Selection among crystals that contain chromium by shear modulus

Candidates: 9 crystals that contain chromium. The shear modulus of each is calculated in turn with MACE-MPA-0 in MACE until one reaches 22.21 GPa within 3.00 GPa.

For each candidate, volume per atom is already available from earlier calculations:

| candidate | structure | volume per atom (Å³) |
|---|---|---|
| CrCoTeSe | P3m1 | 18.3 |
| Cr2BiSbO6 | R3 | 13.1 |
| TiCrN2 | P6_3/mmc | 9.1 |
| V2CrFe | Heusler | 12.1 |
| Ti3Cr2N5 | C2/m | 9.0 |
| CrIn2O4 | spinel | 13.7 |
| TaCrS2O2 | Cmmm | 15.4 |
| Cr4AlCuTe8 | F-43m | 26.5 |
| ZnCr4FeS8 | F-43m | 17.9 |

Among crystals that contain chromium, volume per atom and shear modulus mostly move in opposite directions in earlier results: a larger volume per atom goes with a lower shear modulus. The search uses this.

Candidate 1: Ti3Cr2N5. Result: 119.13 GPa. The last value is too high. Moving to a larger volume per atom, the next candidate is Cr4AlCuTe8, with 26.5 Å³. It gives 22.08 GPa. This crystal satisfies the requirement, so no further candidates are checked. Total: two runs.